Which of 16 crystals that contain silicon has an effective electron mass of 0.370 mₑ, within 0.010 mₑ? To answer this, the candidates are calculated one at a time with PBEsol in VASP. The table below lists the band gap of each candidate. These values come from earlier calculations.

\begin{tabular}{lr}
\hline
candidate & band gap (eV) \\
\hline
Na2BeSiO4 (Pc) & 4.52 \\
SiGe6O8 (F-43m) & 2.29 \\
HfSiO4 (C2) & 4.89 \\
Hf3SiO8 (Pmm2) & 2.70 \\
MgSiO3 (Cm) & 1.59 \\
Y2Si2O7 (P2\_1/m) & 5.19 \\
LiInSi2O6 (Pmm2) & 1.87 \\
ZnSi2GeO6 (R3) & 3.14 \\
ZnSiAsP (P-4) & 1.08 \\
Zr5SiN8 (F-43m) & 0.63 \\
KAlSiO4 (P31c) & 4.52 \\
ZnSiBi2O6 (R3) & 2.87 \\
MgHgSi2S6 (R3) & 1.35 \\
Li4Cd2SiGeO8 (Pm) & 2.62 \\
SrSiAs2 (I-42d) & 0.61 \\
Si3GeO8 (Immm) & 3.80 \\
\hline
\end{tabular}

Among crystals that contain silicon, the band gap and the effective electron mass mostly rise together. So a larger band gap points to a larger effective electron mass. This guides the next choice.

1. The search begins with Na2BeSiO4, which gives 0.466 mₑ.
2. The result is too high. The next candidate is ZnSi2GeO6, with a smaller band gap of 3.14 eV. It gives 0.994 mₑ.
3. Against the rule of thumb, ZnSi2GeO6 moved the result away from the target. So the band gap is only a rough guide. The search goes on. Since the result was too high, the next candidate was chosen with a smaller band gap. This was SrSiAs2 (0.61 eV), which gave 0.374 mₑ.

That matches the target. No further crystal needs to be checked.